The aim is to find, among 12 crystals that contain phosphorus, one with a maximum zone-centre phonon frequency without LO shift of 377.04 cm⁻¹, within a tolerance of 9.00 cm⁻¹. The calculations use r2SCAN in the unnamed code and are done one candidate at a time. Each candidate's mean atomic mass is known in advance and appears in the table below.

<table>
<tr><th>candidate</th><th>mean atomic mass (u)</th></tr>
<tr><td>Al2Ga2InP5 (Imm2)</td><td>46.31</td></tr>
<tr><td>MgCdGe2P4 (I-4)</td><td>50.73</td></tr>
<tr><td>AlP (zinc blende)</td><td>28.98</td></tr>
<tr><td>GaIn5BiP5 (Pmm2)</td><td>83.97</td></tr>
<tr><td>Ga4Sb3P (P-43m)</td><td>84.39</td></tr>
<tr><td>Al7GaP8 (Pm)</td><td>31.65</td></tr>
<tr><td>YAg2P2 (I4/mmm)</td><td>73.32</td></tr>
<tr><td>Al7As6P (R3m)</td><td>47.81</td></tr>
<tr><td>Ga3AsP2 (P3m1)</td><td>57.67</td></tr>
<tr><td>Ga6Sb2AsP3 (P3m1)</td><td>69.14</td></tr>
<tr><td>Na3PSe2S2 (Fmm2)</td><td>40.25</td></tr>
<tr><td>AlBP2 (P-4m2)</td><td>24.93</td></tr>
</table>

Earlier results for crystals that contain phosphorus show that those with a higher mean atomic mass mostly have a lower maximum zone-centre phonon frequency without LO shift. This guides the choice of the next candidate.

The search begins with Al7As6P, and the result is 447.80 cm⁻¹. The value is too high, which points to a higher mean atomic mass. The next choice, Ga3AsP2 at 57.67 u, yields 374.44 cm⁻¹. That matches the target of 377.04 cm⁻¹, so this crystal is the one sought.